The aim here is to find the biaxial strain in the (10-10) plane at which SiC (P6_3mc) attains a density of 3.30 g/cm³, to within 0.02 g/cm³. The answer comes from calculations with PET-MAD-S 1.6, run in UPET. Calculations are available only at the following settings: -3, -1.5, 0, +1.5 and +3 %.

The first run, at +1.5 %, gives 3.14 g/cm³. It is well established that stretching a crystal usually lowers its density. As the current result was too low, the setting 0 % was the sensible next choice, and it returned 3.22 g/cm³. Drawing a straight line through the last two points places the target near -1.5 %. The run is made at -1.5 %, the nearest possible setting, and returns 3.30 g/cm³. That is close enough to the target of 3.30 g/cm³, so the search stops after three runs.